The biaxial strain in the (001) plane is adjusted until the maximum zone-centre phonon frequency without LO shift of Cd2SeS (P-4m2) lies within 0.6 cm⁻¹ of 225.4 cm⁻¹. Each run uses PET-OMat-S as implemented in UPET. Runs could be carried out at 0, +1.5, +3 and +4.5 % and at no other setting.

The search begins at +4.5 %, which gives 222.7 cm⁻¹.

The first run was made at an extreme setting. Its result was too low. This left only the settings on one side as candidates. The next choice was +1.5 %, which gave 228.5 cm⁻¹.

A linear estimate from the last two results points to about +3.1 %. The run at +3 %, the closest available setting, gives 225.7 cm⁻¹.

The target was 225.4 cm⁻¹, and this result lies within the tolerance. The search therefore ends.